Selecting one of the films that contain tin by its ionisation energy

Target: an ionisation energy of 4.64 eV, within 0.10 eV. Candidates: 12 films that contain tin. Each is calculated with r2SCAN in VASP 6.6.1, one at a time.

Earlier calculations provide the band gap for all candidates. They are listed here.

```json
[
  {"candidate": "GeSnSe2(110)", "crystal structure": "Cmc2_1", "film": "12.5 Å", "band gap (eV)": 1.288},
  {"candidate": "PbSnS2(010)", "crystal structure": "Amm2", "film": "6.1 Å", "band gap (eV)": 0.975},
  {"candidate": "Cs2SnCl6(110)", "crystal structure": "Fm-3m", "film": "14.6 Å", "band gap (eV)": 3.188},
  {"candidate": "SiGe2Sn(110)", "crystal structure": "I-42d", "film": "8.4 Å, H-capped", "band gap (eV)": 1.397},
  {"candidate": "ZnSnO3(0001)", "crystal structure": "R-3", "film": "9.4 Å", "band gap (eV)": 2.731},
  {"candidate": "Si3Ge2Sn(11-20)", "crystal structure": "P3m1", "film": "6.0 Å, H-capped", "band gap (eV)": 1.717},
  {"candidate": "HfSnO4(100)", "crystal structure": "Cmmm", "film": "13.5 Å", "band gap (eV)": 2.002},
  {"candidate": "Si4GeSn(010)", "crystal structure": "Imm2", "film": "12.0 Å, H-capped", "band gap (eV)": 0.679},
  {"candidate": "CdSnPbTe3(11-20)", "crystal structure": "P3m1", "film": "8.8 Å", "band gap (eV)": 0.780},
  {"candidate": "SiGeSn2(11-20)", "crystal structure": "P3m1", "film": "8.4 Å, H-capped", "band gap (eV)": 1.164},
  {"candidate": "Si2Ge2SnC(11-20)", "crystal structure": "P3m1", "film": "7.6 Å", "band gap (eV)": 0.156},
  {"candidate": "GeSn2Te2Se(11-20)", "crystal structure": "P3m1", "film": "4.3 Å", "band gap (eV)": 1.103}
]
```

The choice is guided by earlier results for films that contain tin. In these, the ionisation energy is mostly higher where the band gap is larger.

A first calculation on Cs2SnCl6(110) gives 7.48 eV. To bring the value down, a crystal with a smaller band gap is chosen. This is SiGeSn2(11-20) (1.164 eV), which gives 4.68 eV. This crystal matches the target. No further candidates are needed.